We look for the biaxial strain in the (001) plane that brings the density of W3Mo2 (Fmmm) to 15.752 g/cm³, within 0.030 g/cm³, calculating each setting with PBE in SIESTA. Only the settings -3, -2, -1 and 0 % are available, so the search is limited to these values.

Run one is at 0 %. It gives 15.376 g/cm³. The current value is too low. From physics, stretching a crystal usually lowers its density. That points us to −2 %, and the run gives 15.733 g/cm³. That is within the tolerance, and the search ends after two runs.